## Selection by formation energy within crystals of space group Cmmm

Among 14 crystals of space group Cmmm, a crystal is sought whose formation energy lies within 0.080 eV/atom of -2.039 eV/atom. The formation energy is obtained candidate by candidate from PBEsol calculations in GPAW.

The known values of mean atomic mass for the candidates are collected in the table below.

| candidate | mean atomic mass (u) |
|---|---|
| NbRe3 | 162.88 |
| CdCoF4 | 41.22 |
| Fe4Co3Ni | 57.36 |
| SrHfCu8Ge2 | 76.64 |
| ZrNbMo2N4 | 54.01 |
| Al4Ni3Pt | 59.89 |
| Al7Ru | 36.24 |
| MnAu3 | 161.46 |
| VAlSe2O2 | 44.64 |
| NiCu3 | 62.33 |
| TiMo | 71.91 |
| NbFeO4 | 35.46 |
| TiAuPd | 117.09 |
| Fe4Co5Pd | 62.45 |

Within crystals of space group Cmmm, earlier results suggest that the formation energy is mostly higher where the mean atomic mass is higher. The candidates are chosen with this in mind.

The first candidate is NbRe3, whose formation energy comes out as 0.108 eV/atom.

The last result is too high, so a crystal with a lower mean atomic mass was taken next: CdCoF4, with a mean atomic mass of 41.22 u. It gave -1.847 eV/atom.

The result lies above the target. Accordingly, NbFeO4 was selected, whose mean atomic mass of 35.46 u is lower. Its calculation yielded -2.049 eV/atom.

This identifies the crystal sought, and no further candidates need to be examined.